**Search among films that contain tellurium for a given ionisation energy**

Using WC in SIESTA, candidates from 12 films that contain tellurium are calculated one after another until one has an ionisation energy of 4.576 eV, within 0.040 eV. Before these calculations, each structure was relaxed with PBEsol.

For each candidate, the band gap from earlier calculations is as follows.

| candidate | crystal structure | film | band gap (eV) |
|---|---|---|---|
| Ga4TeSe5(010) | – | 12 Å, Te at the surface | 1.1 |
| CaTe(001) | rock salt | 9.4 Å | 1.9 |
| ZnHg3Te2Se2(010) | Cm | 8.7 Å | 1.1 |
| CdSnTe2(11-20) | R-3m | 4.4 Å | 0.8 |
| ZnCdHgTe3(010) | Imm2 | 6.7 Å | 1.5 |
| Cd3Te2Se(100) | Imm2 | 9.0 Å | 1.6 |
| In2TeC(11-20) | R3m | 7.9 Å | 0.7 |
| InTe(101) | I4/mcm | 5.4 Å | 0.6 |
| MgCdTe2(11-20) | P3m1 | 4.6 Å | 2.9 |
| ZnCd2Te2Se(11-20) | P3m1 | 4.4 Å | 2.3 |
| SnPb4TeSe4(11-20) | R3m | 8.7 Å | 0.8 |
| GaCuTe2(110) | I-42d | 8.5 Å | 0.9 |

Earlier results for films that contain tellurium show that those with a larger band gap mostly have a higher ionisation energy. This guides the choice here. CdSnTe2(11-20) is run first and yields 4.861 eV. Too high. Next comes InTe(101), with a smaller band gap of 0.6 eV, giving 4.591 eV. This is the crystal that was sought, and the search ends.